A search among sheets that contain hafnium for a wanted ionisation energy

The task is to find, among 12 sheets that contain hafnium, one whose ionisation energy equals 6.34 eV within 0.03 eV. Calculations with PBE+D3(BJ) in VASP are done one candidate at a time.

The table below gives the band gap of each candidate, taken from earlier calculations.

| candidate | form | band gap (eV) |
|---|---|---|
| Hf2Se3S | 3 layers | 0.4 |
| HfSeS | parallel, S over S | 0.6 |
| Zr3HfSe8 | 3 layers | 0.3 |
| Hf3SeS5 | 3 layers | 0.9 |
| Zr2Hf2Se3S5 | single layer | 0.6 |
| Hf2SeS3 | single layer | 0.8 |
| HfPt2S6 | single layer | 1.3 |
| ZrHfSeS3 | 2 layers | 0.7 |
| ZrHf4S10 | 2 layers | 1.1 |
| HfPt2Se6 | 2 layers | 0.6 |
| HfS2 | turned 180°, S over S | 1.1 |
| ZrHf2Ti2S10 | 2 layers | 0.5 |

For sheets that contain hafnium, earlier results indicate that the band gap and the ionisation energy tend to rise together. This informs which candidate to try. First, ZrHf2Ti2S10 is calculated. Its ionisation energy is 6.10 eV. This is too low. The next candidate should have a larger band gap. We take ZrHfSeS3, with a band gap of 0.7 eV. It gives 5.97 eV. Contrary to the guide, ZrHfSeS3 took us further from the target. Evidently the band gap does not decide everything. We go on. To raise the result, a candidate with a larger band gap is selected: ZrHf4S10 (1.1 eV), giving 6.32 eV. This meets the target. The value for ZrHf4S10 is 6.32 eV, close enough to 6.34 eV. The search took three runs.